## Searching germanium-doped crystals for a target substitution energy

This page follows a search among 11 germanium-doped crystals for a substitution energy of −1.016 eV, within 0.100 eV. Each candidate gets its own PET-OMAD-S calculation in UPET 0.3.1.

Earlier calculations give the change in volume per atom for every candidate, as the following table shows.

```
candidate  crystal structure                      defect  change in volume (%)
Al5GaP3N3                 Cm  Ge-doped, cell of 36 atoms                 0.801
GaInAs2                P-4m2  Ge-doped, cell of 32 atoms                 0.141
AlRu               CsCl type  Ge-doped, cell of 32 atoms                −0.010
GaIn4As5                 R3m  Ge-doped, cell of 30 atoms                 0.113
Ga2InN3                 P3m1  Ge-doped, cell of 36 atoms                −1.699
AlGa2N3                   R3  Ge-doped, cell of 48 atoms                −0.116
MoSiAs                P4/nmm  Ge-doped, cell of 24 atoms                 0.772
TaGa3                 I4/mmm  Ge-doped, cell of 36 atoms                 0.226
V6GaSi                  Pm-3  Ge-doped, cell of 32 atoms                −0.140
AlIn3N4                   Pm  Ge-doped, cell of 32 atoms                 0.425
Ti2NbAl9                C2/m  Ge-doped, cell of 36 atoms                −0.364
```

Earlier results for germanium-doped crystals show that those with a larger change in volume per atom mostly have a higher substitution energy. We use this to guide the choice.

First comes Ge-doped GaIn4As5, with a result of 1.107 eV. The result is too high. Next comes Ge-doped Ga2InN3, whose change in volume per atom is smaller at −1.699 %, and it yields −1.017 eV. So this crystal is the one we look for, found after two runs.